Minimum direct gap among crystals of three elements

The aim is to identify, among 10 crystals of three elements, a crystal with a minimum direct gap within 0.100 eV of 1.223 eV. The minimum direct gap is obtained with LDA in CP2K for a single candidate at a time.

Earlier calculations provide the mean nearest-neighbour distance for every candidate. These values are given in the following table.

| candidate | mean nearest-neighbour distance (Å) |
|---|---|
| Si2CO2 (I-4m2) | 1.6995 |
| In2SeS (P-3m1) | 2.5664 |
| InBN2 (I-42d) | 1.7395 |
| GaInO3 (R3c) | 1.9700 |
| ScNO4 (I4_1/amd) | 1.4893 |
| Ge4SnTe5 (Cm) | 2.8306 |
| Cd2TeS (P-4m2) | 2.6042 |
| Sb4Se3S3 (Pmn2_1) | 2.5928 |
| Sc3GaO6 (R3) | 1.9920 |
| Ga4InN5 (Imm2) | 1.9543 |

Within crystals of three elements, earlier calculations show that a smaller minimum direct gap mostly accompanies a larger mean nearest-neighbour distance. Candidates are chosen with this in mind.

Sc3GaO6 is calculated first and gives 4.403 eV. Being too high, this result points to a crystal with a larger mean nearest-neighbour distance. The choice falls on Ge4SnTe5 (2.8306 Å), which yields 0.348 eV. On a linear estimate from the two most recent results, the target corresponds to a mean nearest-neighbour distance near 2.6496 Å. The closest remaining candidate is Cd2TeS, at 2.6042 Å. Its result is 0.359 eV. The value lies below the target. The search therefore turns to In2SeS, whose mean nearest-neighbour distance of 2.5664 Å is smaller, and obtains 0.453 eV. The search ends without a match. From the results so far and the rule that guided the search, the wanted crystal should have a mean nearest-neighbour distance between 1.9920 Å and 2.5664 Å. None of the untried candidates falls in that range. The closest result was that of In2SeS, at 0.453 eV.